This search goes through 13 crystals that contain potassium looking for a density of 2.144 g/cm³ within 0.100 g/cm³. The density of each candidate comes from a separate r2SCAN+D4 calculation in the unnamed code.

Each candidate's mean atomic mass is available from the outset and is listed below.

| candidate | mean atomic mass (u) |
|---|---|
| KAuS (Cmcm) | 89 |
| K2BaSi4 (Ima2) | 47 |
| KClO3 (P2_1/m) | 25 |
| RbK5S6 (Amm2) | 39 |
| KN3 (I4/mcm) | 20 |
| KCl (rock salt) | 37 |
| KAg2AsO4 (I-42m) | 49 |
| KNa2AgO2 (I4mm) | 37 |
| KClO3 (R3m) | 25 |
| K3SI (R3) | 55 |
| KBeN (Cmce) | 21 |
| K4Br3Cl (Im-3m) | 54 |
| KBiO2 (P4mm) | 70 |

Earlier results for crystals that contain potassium show that those with a higher mean atomic mass mostly have a higher density. This guides which candidate to try next. We start with KBiO2, which gives 6.675 g/cm³. The result is above the target. Next is KN3, whose mean atomic mass is lower at 20 u, and it comes out at 1.217 g/cm³. The result is below the target. Next is KCl, whose mean atomic mass is higher at 37 u, and it comes out at 2.010 g/cm³. A linear estimate from the last two results points to a mean atomic mass of roughly 40 u. We take RbK5S6, at 39 u the nearest one left, and obtain 2.127 g/cm³. That matches 2.144 g/cm³ within the tolerance, so this crystal is the one, found after four runs.